Which biaxial strain in the (010) plane brings the density of K2Se3 (Cmc2_1) to 3.86 g/cm³, give or take 0.01 g/cm³? The answer comes from LDA calculations in VASP. Results are available for -3, -2, -1 and 0 %, and nowhere in between.

Starting at −2 % gives a value of 3.91 g/cm³. It is known that stretching a crystal usually lowers its density. With the current value too high, the next setting is 0 %, and it gives 3.83 g/cm³.

Following a straight line through the last two points, the target should be reached near −0.7 %. At −1 %, the closest available setting, the result is 3.87 g/cm³. This is within the tolerance, so the search ends here.